The question is at what share of Au replaced by Ag the Young's modulus of Au8Sn (I4/mmm) reaches 39.56 GPa, to within 0.20 GPa. It is answered by calculations with SevenNet-l3i5 in SevenNet. For reference, the available settings are 25, 50, 87.5 and 100 %, and no others.

Starting at 25 %, the result is 16.54 GPa.

Value too low on the first run, at the limit of the range. With only one side left to try, 87.5 % is the obvious next step. It returns 39.66 GPa.

That is near enough to 39.56 GPa. Search finished after two runs.